I am searching for the biaxial strain in the (001) plane that brings the minimum direct gap of CdP2 (Pna2_1) to 4.269 eV, within 0.006 eV. Each run is an M05-2X calculation in VASP. Geometries: relaxed earlier with HSE06, then kept fixed for these calculations. My runs have to be done at one of -2.4, -1.2, 0, +1.2 and +2.4 %.

The first run, at 0 %, gives 4.336 eV.

That is too high, and one run does not tell me which way to go, so I made a second run at +2.4 %. It gives 4.349 eV.

Wrong direction. Next is -2.4 %, on the other side, which gives 4.255 eV.

Drawing a straight line through the last two points puts the target near -1.7 %. At -1.2 %, the nearest available, the result is 4.287 eV.

No setting hits the target. -2.4 % and -1.2 % are neighbours, and 4.269 eV lies between their results, but neither is within tolerance. The closest is -2.4 % with 4.255 eV. A straight line between the two reaches 4.269 eV at about -1.9 %.

Here are all the runs described above, in the order I made them.

| strain (%) | minimum direct gap (eV) |
|---|---|
| 0 | 4.336 |
| 2.4 | 4.349 |
| -2.4 | 4.255 |
| -1.2 | 4.287 |